Finding a target maximum zone-centre phonon frequency without LO shift among crystals that contain indium

Which of 15 crystals that contain indium has a maximum zone-centre phonon frequency without LO shift of 215.59 cm⁻¹, within 20.00 cm⁻¹? We calculate the maximum zone-centre phonon frequency without LO shift with PBEsol in the unnamed plane-wave code, one candidate at a time. Earlier calculations give the volume per atom of each candidate:

```
candidate           volume per atom (Å³)
In2O3 (Ia-3)                       13.12
InNiCu2 (F-43m)                    13.19
InPS4 (I-4)                        23.88
YSc2InN4 (I4/mmm)                  12.38
Al2InBiAs2 (P3m1)                  27.23
InNi3 (Cu3Au type)                 12.49
AlGaIn4P6 (Cm)                     23.57
InCdAgSe3 (Cm)                     27.62
AlGaInN3 (Cm)                      12.26
Zn2GaIn3O8 (R-3m)                  12.11
AlGaIn2Se6 (P-6m2)                 24.30
Y2Sc2InN5 (C2/m)                   12.73
Ga3In2N5 (I-4m2)                   12.91
YSc2InN4 (P2/m)                    12.30
InGe (I-4m2)                       22.12
```

We use a trend from earlier results. In crystals that contain indium, the maximum zone-centre phonon frequency without LO shift is mostly lower when the volume per atom is larger.

We calculate In2O3 first. It gives 597.93 cm⁻¹. This is too high. So the next crystal should have a larger volume per atom. We take Al2InBiAs2, with volume per atom 27.23 Å³. It gives 328.34 cm⁻¹. Above the target. Next candidate: InCdAgSe3, with a larger volume per atom of 27.62 Å³. Result: 216.63 cm⁻¹. This is the crystal we wanted. It took three runs.